Screening of crystals that contain silicon for a target value of transverse speed of sound

Among 9 crystals that contain silicon, a crystal with a transverse speed of sound of 4.601 km/s ± 0.200 km/s is sought. Candidates are calculated one after another using MACE at the MACE-MPA-0 level. The volume per atom of each candidate is known from earlier calculations and is listed below.

| candidate | structure | volume per atom (Å³) |
|---|---|---|
| Ti3Co3SiGe2 | P-6 | 13.5 |
| ScNbSi2O8 | I-4m2 | 10.8 |
| Nb5SiC6 | P31m | 12.8 |
| HfSiGeN4 | Pm | 13.3 |
| Si3Ge3N8 | R-3m | 9.2 |
| TaSi3Ge2C2 | Cm | 14.3 |
| Al4CoNi3Si4 | Cm | 14.0 |
| ZrSi5N8 | R-3m | 9.4 |
| SiSnSe4 | Fmm2 | 33.9 |

For crystals that contain silicon, earlier results indicate that the transverse speed of sound is mostly lower where the volume per atom is larger. The candidates are chosen on this basis. Starting with TaSi3Ge2C2, a value of 2.682 km/s was obtained. To bring the value up, the next pick had a smaller volume per atom. It was Si3Ge3N8, whose volume per atom was 9.2 Å³, and the result was 6.210 km/s. A straight line through the last two results put the target at a volume per atom of about 11.5 Å³. Of the remaining candidates, ScNbSi2O8 came nearest (10.8 Å³) and gave 4.587 km/s. This is within the tolerance of the target, so this crystal is the one sought, and the search was ended after three runs.